**How I found the pressure for a chosen density in V2O5 (I4/mmm)**

Here the goal is a density of 2.811 g/cm³ for V2O5 (I4/mmm), to within 0.010 g/cm³, by adjusting the pressure. I did the calculations with PBE in CP2K. The only settings I can do runs at are 0, 2.5, 5 and 10 GPa.

I started at 5 GPa and got 2.868 g/cm³. The result so far is too high, and pressure raises the density. That points to 0 GPa, and the run there gave 2.765 g/cm³. Linearly, the last two runs point to about 2.2 GPa. I used 2.5 GPa, the nearest available setting, which comes out at 2.817 g/cm³. This is close enough to 2.811 g/cm³, so no further runs were needed.

For reference, this is the full list of runs, in the order they were done.

| pressure (GPa) | density (g/cm³) |
|---|---|
| 5 | 2.868 |
| 0 | 2.765 |
| 2.5 | 2.817 |